Finding the pressure at which Ti (P6/mmm) reaches a target Fermi velocity

At which pressure the Fermi velocity of Ti (P6/mmm) comes to 2.295 ×10⁵ m/s, within 0.010 ×10⁵ m/s, is settled here by calculations with r2SCAN in GPAW. Prior to the calculations reported here, each structure was relaxed with PBE. Only the settings 0, 3, 6 and 12 GPa were available for the runs.

The first run, at 0 GPa, gives 2.156 ×10⁵ m/s. Because the opening run already used the outermost setting and came out too low, the search could move in one direction only. The next run used 3 GPa, with the result 2.227 ×10⁵ m/s. The last two runs, joined by a straight line, place the target at about 5.9 GPa. At 6 GPa, the nearest setting to that, the result is 2.299 ×10⁵ m/s. With 2.299 ×10⁵ m/s at 6 GPa, the target of 2.295 ×10⁵ m/s is met, after three runs in total.